Task: find the biaxial strain in the (001) plane at which NaLi4Ag3S4 (P-43m) has a minimum direct gap of 0.858 eV ± 0.005 eV, using PBEsol in VASP 6.6.1. Relaxation of the structures had been done earlier, with PBE. Runs can be done only at -1, 0, +1 and +2 %.

Starting point: 0 %, giving 0.953 eV. The result is above the target, and the direction to move is not yet known. A run at +2 % gives 0.859 eV. That meets the target 0.858 eV within the tolerance. Search complete after two runs.